The aim is to find which of 11 crystals of space group P2/m has a maximum zone-centre phonon frequency without LO shift of 808.83 cm⁻¹, within 20.00 cm⁻¹. The maximum zone-centre phonon frequency without LO shift is calculated with PET-MAD-S 1.6 in UPET 0.3.1, one candidate at a time.

The bulk modulus of each candidate is already known from earlier calculations and is listed in the table below.

| candidate | bulk modulus (GPa) |
|---|---|
| Y6ScInN8 | 156 |
| YAl2InN4 | 207 |
| Zr2TiMoN4 | 248 |
| Al5Cu | 94 |
| MgInS2I | 34 |
| YSc4AlN6 | 191 |
| Y4Sc3InN8 | 165 |
| Cd4Te2SeS | 59 |
| Ta6CN5 | 260 |
| TaNbMo2 | 154 |
| Cs5RbI6 | 12 |

The search is guided by a trend seen in earlier results for crystals of space group P2/m, where a higher bulk modulus mostly comes with a higher maximum zone-centre phonon frequency without LO shift.

1. For Zr2TiMoN4, the first candidate, the result is 559.71 cm⁻¹.
2. To raise the value toward the target, we move to a higher bulk modulus with Ta6CN5, whose bulk modulus is 260 GPa. Its result is 803.69 cm⁻¹.

This is the crystal the search was looking for, so no further candidates need to be checked.